For CdTe (wurtzite), runs with PBE in GPAW 26.7.0 were used to locate the thickness of a film with (11-20) faces that gives a minimum direct gap of 1.592 eV ± 0.040 eV. Calculations are available only at the following settings: 4.7, 7, 9.3 and 11.6 Å.

The run at 7 Å, the first of the series, gives 1.754 eV. The result lies above the target. To establish the direction, a second calculation is performed at 11.6 Å, which yields 1.404 eV. The target lies between the results at 7 Å and 11.6 Å, so the next run is made at 9.3 Å, between them. It gives 1.571 eV. The search therefore ends, having required three runs in total.